The aim of this part is to find the biaxial strain in the (110) plane at which the volume per atom of TlClO4 (F-43m) reaches 19.93 Å³, to within 0.02 Å³, using SevenNet-l3i5 calculations in SevenNet 0.13.0. Only the settings 0, +0.75, +1.5 and +2.25 % were available for the runs.

At 0 %, the first calculation gives 19.64 Å³. It is known that stretching a crystal usually gives it more volume. As the current value was too low, this pointed towards +0.75 %, and that run returned 19.78 Å³. The last two runs give a straight line that meets the target at roughly +1.55 %, and the run at the closest available setting, +1.5 %, gives 19.94 Å³. This meets the target of 19.93 Å³ within the tolerance, which brought the search to an end.